## The biaxial strain in the (001) plane at which ZrGe3O8 (C222) attains a prescribed band gap

The question considered here is which biaxial strain in the (001) plane brings the band gap of ZrGe3O8 (C222) to 2.248 eV, to within 0.006 eV. It is answered by calculations in VASP 6.6.1 with PBE. Runs were possible at -0.5, 0, +0.5 and +1 % only, and the discussion below is confined to these settings.

Beginning at +1 %, the first run returns 2.202 eV. An extreme setting was chosen for the first run, and the result falls short of the target. Consequently the search is confined to one side of the range. The next run, at 0 %, returns 2.282 eV.

Linear estimation from the two latest runs suggests a setting of about +0.42 %. The nearest available choice, +0.5 %, is calculated next and yields 2.244 eV. This is sufficiently close to the target value of 2.248 eV, and the search ends here.